Band gap of AlGa2N3 (Cmc2_1) as a function of strain along [010] under uniaxial stress

The strain along [010] under uniaxial stress is varied until the calculated band gap of AlGa2N3 (Cmc2_1) comes within 0.02 eV of 2.56 eV. All runs use PBEsol in VASP. Calculations can be carried out only at the following settings: 0, +1.2, +2.4 and +3.6 %.

The initial run is made at 0 % and gives 2.66 eV.

At the limit of the range the value obtained was higher than required. The search therefore moves inward to +2.4 %, for which the calculation gives 2.51 eV.

A linear estimate from the last two runs places the target near +1.6 %. The closest available setting is +1.2 %, which gives 2.59 eV.

No setting was found. The results for +1.2 % and +2.4 % enclose the target of 2.56 eV without either lying within the tolerance. A straight line between them meets the target at about +1.6 %. Of the two, +1.2 % gives the nearer value, 2.59 eV.